The question was which of 11 crystals of space group P3m1 had an elastic constant C13 of 106.51 GPa, within 3.00 GPa. The elastic constant C13 was calculated for one candidate at a time with optB88-vdW in SIESTA 5.4.2. Values of mean nearest-neighbour distance from earlier calculations were available for all candidates and are given below.

```
candidate,mean nearest-neighbour distance (Å)
ScAlInN3,2.196
HfSeS,2.600
YScAlN3,2.234
Zn6Te2Se3S,2.472
In2SbP,2.678
Cd3HgSeS3,2.590
CdHgS2,2.586
YAlN2,2.022
ZrSeS,2.623
ZnBeS2,2.182
Ga3InSe2S2,2.499
```

The choice of candidates followed earlier results for crystals of space group P3m1, in which a larger mean nearest-neighbour distance mostly came with a lower elastic constant C13.

For the first candidate, CdHgS2, the result was 41.22 GPa.

The result was too low, so a crystal with a smaller mean nearest-neighbour distance was taken next: ZnBeS2, whose mean nearest-neighbour distance is 2.182 Å. It gave 37.70 GPa.

Against expectation, ZnBeS2 moved the result away from the target, showing that the mean nearest-neighbour distance did not settle the matter. A candidate with a smaller mean nearest-neighbour distance was needed because the result was too low. YAlN2, with 2.022 Å, gave 104.71 GPa.

As this crystal met the target of 106.51 GPa, it was taken as the result of the search.